In this example we had 13 crystals that contain titanium and wanted to find one with a formation energy of -0.993 eV/atom, within 0.100 eV/atom. We calculated the formation energy with r2SCAN in the unnamed code, one candidate at a time. Earlier calculations had given us the mean nearest-neighbour distance for each candidate. The table below lists them.

| candidate | structure | mean nearest-neighbour distance (Å) |
|---|---|---|
| Ti2AlW | P4/mmm | 2.7367 |
| Ti4SN4O | Cm | 1.9121 |
| TiAl2GaSb4 | P-4m2 | 2.6810 |
| BaNaTi2O6 | P4/mmm | 2.1283 |
| TiAlIr | I4mm | 2.6208 |
| TiTa4Mo5 | P4/mmm | 2.7727 |
| HfTiO4 | Cm | 1.9066 |
| TiZn | CsCl type | 2.7029 |
| Ti2RuMoN2 | Imm2 | 2.0745 |
| YTiGa | P4/nmm | 2.8447 |
| HfTiPC | P3m1 | 2.3174 |
| TiZnRh2 | Heusler | 2.6176 |
| TiMo3 | P4/mmm | 2.7180 |

Among crystals that contain titanium, a larger mean nearest-neighbour distance had mostly gone together with a higher formation energy in earlier results. This pattern helped us decide which candidate to try.

The first candidate was TiTa4Mo5, and its formation energy came out as -0.156 eV/atom. This was too high, so next we chose a crystal with a smaller mean nearest-neighbour distance: TiZnRh2, whose mean nearest-neighbour distance is 2.6176 Å. It gave -0.859 eV/atom. Too high. We moved to a crystal with a smaller mean nearest-neighbour distance and chose HfTiPC, at 2.3174 Å. Its result was -0.948 eV/atom. Since this matched the target of -0.993 eV/atom closely enough, we had found the crystal we wanted.